At which strain along [010] under uniaxial stress does the minimum direct gap of WMoO6 (P2_1) come to 1.332 eV, within 0.007 eV? Runs with PBEsol in VASP were made to find out. No runs were possible between or beyond the listed settings, which were -3, 0, +1.5 and +3 %.

The run at 0 % came first and gave 1.259 eV.

The result fell short of the target, but a single run gave no direction. A second run at +3 % gave 1.179 eV.

From the last two runs, a linear estimate pointed to about −2.7 %. At −3 %, the nearest setting available, the result was 1.329 eV.

That met the target of 1.332 eV within the tolerance, so the search stopped.